We want to find the pressure at which Ta3V3GaGe (R3) has a lattice parameter c of 8.468 Å, give or take 0.010 Å. To get there we run PET-MAD-S 1.6 calculations in UPET 0.3.1. The settings we can run are 0, 5, 10 and 20 GPa, and those are the only ones available to us.

A first run at 20 GPa gives 8.341 Å.

The result is too low. It helps to recall that pressure usually shortens the lattice parameters. Following that, we try 5 GPa, which gives 8.545 Å.

A straight line through the last two runs reaches the target at about 10.7 GPa. The nearest setting we can use is 10 GPa, and it gives 8.471 Å.

This is close enough to 8.468 Å, and we can stop after three runs.

Every run mentioned so far appears in the table below, earliest first.

| pressure (GPa) | c (Å) |
|---|---|
| 20 | 8.341 |
| 5 | 8.545 |
| 10 | 8.471 |